## Finding the pressure that gives Ba3ZrTi2O9 (Pmm2) a wanted lattice parameter b

At what pressure does Ba3ZrTi2O9 (Pmm2) have a lattice parameter b of 11.981 Å, to within 0.006 Å? I find out with calculations in VASP 6.6.1, using PBEsol. The available settings are limited to 0, 1.5, 3 and 6 GPa. No other settings can be run.

Beginning with 3 GPa, I get 11.970 Å. The value so far is too low. Since pressure usually shortens the lattice parameters, I move to 0 GPa, which gives 12.026 Å. The results at 0 GPa and 3 GPa fall on either side of the target. A run at 1.5 GPa, in between, gives 11.998 Å. Since the settings 1.5 GPa and 3 GPa are adjacent and bracket 11.981 Å without either coming within the tolerance, no setting satisfies the target. I take 3 GPa, with 11.970 Å, as the closest result. Linear interpolation between the two suggests about 2.4 GPa.